# The effective electron mass of crystals of four elements: a screening for a specified value

From a set of 10 crystals of four elements, a crystal with an effective electron mass of 0.466 mₑ, within 0.020 mₑ, is to be found. For this, LDA calculations in SIESTA 5.4.2 are carried out on one candidate after another. Earlier calculations provide the band gap for every candidate. These values are given in the following table.

| candidate | structure | band gap (eV) |
|---|---|---|
| KMgBO3 | P6_3/mmc | 4.23 |
| ScSb3Te5S | R3m | 0.33 |
| Mg2In2Te2S3 | P-3m1 | 1.01 |
| NaAl2AgSe4 | I-4 | 1.79 |
| LiBiSCl2 | Cmcm | 2.30 |
| SrCaTi2O6 | Amm2 | 1.94 |
| Mg2ZrHfO6 | R3 | 4.72 |
| LiGeBS4 | I-4 | 2.28 |
| LiAl2AgSe4 | I-4 | 2.17 |
| Mg2GeSnN4 | Pc | 1.92 |

The choice of the next candidate is guided by earlier results for crystals of four elements, in which a larger band gap is mostly accompanied by a larger effective electron mass. For Mg2GeSnN4, the first candidate, the result is 0.206 mₑ. Because the result lies below the target, the choice falls on a crystal with a larger band gap, namely LiBiSCl2 (2.30 eV). The calculated value is 0.414 mₑ. Since the value falls short of the target, the next candidate should have a larger band gap. The calculation for KMgBO3, whose band gap is 4.23 eV, gives 0.454 mₑ. This lies within the tolerance, and the crystal is accordingly the one being looked for.